We have 14 crystals of space group P4/mmm and want one with a transverse speed of sound of 2.7 km/s, give or take 0.1 km/s. The transverse speed of sound is obtained from PBEsol calculations in Quantum ESPRESSO, for one candidate after another.

For reference, the table below lists the mean nearest-neighbour distance of every candidate, taken from earlier calculations.

| candidate | mean nearest-neighbour distance (Å) |
|---|---|
| TiTa2Ru3 | 2.68 |
| NiMo | 2.60 |
| PdRu | 2.67 |
| ScAlIn2 | 3.05 |
| ZrHfGe2 | 2.69 |
| NbAlRu2 | 2.64 |
| KLiBr2 | 3.06 |
| FePd3 | 2.63 |
| KNaI2 | 3.37 |
| KCu4S3 | 2.42 |
| Pb2TeSe | 3.14 |
| Mg3ZnSe4 | 2.67 |
| Ba2SbF | 2.93 |
| VPt | 2.67 |

We choose with a rule drawn from earlier results for crystals of space group P4/mmm: a larger mean nearest-neighbour distance mostly means a lower transverse speed of sound. We start with Mg3ZnSe4, whose transverse speed of sound comes out as 3.0 km/s. The value exceeds the target, so we turn to a crystal with a larger mean nearest-neighbour distance. For ZrHfGe2, at 2.69 Å, the result is 2.4 km/s. That is too low, so next we take a crystal with a smaller mean nearest-neighbour distance: TiTa2Ru3, whose mean nearest-neighbour distance is 2.68 Å. It gives 2.6 km/s. Since the result lies within the tolerance, this is the crystal sought and no further candidates need checking.